## Minimum optical phonon frequency of Re (hcp) as a function of biaxial strain in the (11-20) plane

This section finds the biaxial strain in the (11-20) plane giving Re (hcp) a minimum optical phonon frequency of 83.7 cm⁻¹, within 0.8 cm⁻¹, using PET-OMat-S calculations in UPET. The permitted settings are 0, +1, +2 and +3 %. No other values can be requested.

The first run, at 0 %, gives 102.9 cm⁻¹. Result of the first run, at an extreme setting: too high. Settings on one side are therefore excluded, and +1 % is run next. It gives 95.7 cm⁻¹. From the last two points, a straight line predicts the target at about +2.7 %. Running at +3 %, the nearest available value, gives 81.9 cm⁻¹. The target lies between the results at +1 % and +3 %. The next run, at +2 %, gives 83.8 cm⁻¹. The result matches 83.7 cm⁻¹ within the tolerance. The search ends after four runs. An exact value of 83.7 cm⁻¹ corresponds, by interpolation, to about +2.05 %.